Matching a required density of states near the Fermi level within crystals of space group F-43m

This section searches 9 crystals of space group F-43m for a density of states near the Fermi level of 0.749 states/eV per atom, with a tolerance of 0.020 states/eV per atom. Each candidate is calculated in turn with MS-B86bl using VASP.

The table below lists the volume per atom of every candidate, taken from earlier calculations.

| candidate | volume per atom (Å³) |
|---|---|
| ZrInNi4 | 13.462 |
| TiAlCuPt | 14.316 |
| ZrNi4Cu | 12.338 |
| ZrNi4Sn | 13.465 |
| HfTaAl4 | 16.445 |
| ZrHfAl4 | 17.533 |
| TiAlNiCu | 13.013 |
| TiAlCuIr | 13.960 |
| TiAlCuRh | 13.918 |

For crystals of space group F-43m, earlier results indicate that the volume per atom and the density of states near the Fermi level mostly move in opposite directions: a larger volume per atom tends to accompany a smaller value of density of states near the Fermi level. The choice of candidates follows this. The calculation for ZrNi4Sn, taken first, yields 0.841 states/eV per atom. The result lies above the target. The search therefore moves to TiAlCuIr, whose volume per atom is larger at 13.960 Å³, and obtains 0.758 states/eV per atom. This is the crystal that was looked for, and the search ends.